Which of 8 crystals of space group Imm2 that contain selenium has an effective hole mass of 1.1 mₑ, within 0.1 mₑ? To find out, the effective hole mass is calculated with PBE+D3(BJ) in VASP for one candidate at a time.

Earlier calculations provide the minimum direct gap of every candidate. These values are collected in the following table.

| candidate | minimum direct gap (eV) |
|---|---|
| W3MoSe2S6 | 1.186 |
| WMo3Se8 | 1.153 |
| LiSe2ClO2 | 0.829 |
| WSeS | 1.375 |
| MoSeS | 1.313 |
| WMoTe2Se2 | 0.915 |
| Mo2TeSe3 | 0.909 |
| W3MoSe8 | 1.179 |

For crystals of space group Imm2 that contain selenium, earlier results indicate that the effective hole mass is mostly smaller where the minimum direct gap is larger. The choice of candidates follows this trend.

1. Starting with W3MoSe2S6, we obtain an effective hole mass of 0.7 mₑ.
2. The result lies below the target, and we therefore turn to a crystal with a smaller minimum direct gap: LiSe2ClO2, whose minimum direct gap is 0.829 eV. It gives 1.1 mₑ.

This crystal therefore meets the target of 1.1 mₑ within the tolerance, and the search ends after two runs.